### Finding a suitable maximum zone-centre phonon frequency without LO shift among crystals of two elements

Which of 9 crystals of two elements has a maximum zone-centre phonon frequency without LO shift of 1175.7 cm⁻¹, within 10.0 cm⁻¹? To answer this, we calculate the maximum zone-centre phonon frequency without LO shift with r2SCAN in VASP 6.6.1, one candidate at a time. Each candidate's mean atomic mass is known in advance. The values are as follows.

```
candidate	structure	mean atomic mass (u)
TaSi2	Fddd	79.0
SiSn	P-3m1	73.4
Ni3Ge	Cu3Au type	62.2
Al3W	I4/mmm	66.2
Sr3As2	Fdd2	82.5
SiTe2	I-42d	94.4
TeO2	rutile	53.2
CaH2	Pnma	14.0
Rb2Se	antifluorite	83.3
```

In earlier results for crystals of two elements, the mean atomic mass and the maximum zone-centre phonon frequency without LO shift have mostly moved in opposite directions, so that a higher mean atomic mass usually means a lower maximum zone-centre phonon frequency without LO shift. We follow this pattern when choosing the next candidate.

The first candidate is TaSi2, with a maximum zone-centre phonon frequency without LO shift of 438.6 cm⁻¹.

As the value falls short of the target, a crystal with a lower mean atomic mass is chosen next. This is CaH2, at 14.0 u, and the result is 1170.3 cm⁻¹.

That is close enough to 1175.7 cm⁻¹, and the search ends with this crystal.